At what strain along [111] under uniaxial stress does the mean nearest-neighbour distance of GeSn (zinc blende) reach 2.6874 Å, within 0.0008 Å? Calculations with PBE in CP2K 2026.2 are used to answer this. The available settings are limited to -1, -0.5, 0, +0.5 and +1 %.

The first run, at 0 %, gives 2.7003 Å. It is known that stretching a crystal usually moves its atoms apart. With the value so far too high, the search moves to −0.5 %, which yields 2.6937 Å. A straight line through the two latest runs meets the target at roughly −0.98 %. The next run is therefore at −1 %, the nearest available setting, giving 2.6872 Å. The result lies within the tolerance, so the search stops here.